**Adjusting strain along the line at right angles to a shortest lattice vector under uniaxial stress to reach a target electron affinity for GaTe (single layer)**

PBE calculations in VASP 6.6.1 are used to find the strain along the line at right angles to a shortest lattice vector under uniaxial stress at which GaTe (single layer) has an electron affinity of 3.99 eV, to within 0.02 eV. The available settings are 0, +1.5, +3 and +6 %, and no runs can be made at other values.

Starting at +6 %, the result is 4.22 eV. With the first run at one end of the range and its value too high, there is only one direction left to search. +1.5 % comes next and yields 3.94 eV. On a straight line through the last two runs, the target falls at about +2.3 %. The run at +3 %, closest to that, gives 4.00 eV. This meets the target within the tolerance, and no further runs are needed.